At what biaxial strain in the (001) plane does the volume per atom of WSnO5 (Pmma) reach 14.938 Å³, within 0.005 Å³? Calculations with rev-vdW-DF2 in VASP were used to find out. Calculations are available only at the following settings: -2.4, -1.6, -0.8 and 0 %.

The first run, at 0 %, gives 14.843 Å³. The first run sat at one end of the available settings and its value came out too low. That leaves only the settings on one side, so the next run uses −0.8 %, which gives 14.878 Å³. A straight-line estimate through the last two runs lands at about −2.17 %. Since −2.4 % is the nearest available setting, that was run next, giving 14.935 Å³. That is close enough to the target of 14.938 Å³, and the search ends.

Each run discussed above appears in the table below, in the order it was performed.

| strain (%) | volume per atom (Å³) |
|---|---|
| 0 | 14.843 |
| −0.8 | 14.878 |
| −2.4 | 14.935 |